At which share of In replaced by Bi does the lattice parameter a of InAgO2 (R-3m) come to 3.71 Å, within a tolerance of 0.02 Å? Calculations with SevenNet-0, carried out in SevenNet, are used to answer this. Runs were possible at 0, 33.3, 66.7 and 100 % only, and the discussion below is confined to these settings.

A first run is made at 66.7 %, yielding 3.55 Å. The value lies below the target. To establish the direction of the dependence, the calculation is repeated at 100 %, where the result is 3.70 Å. This lies within the tolerance, and the search therefore ends after two runs.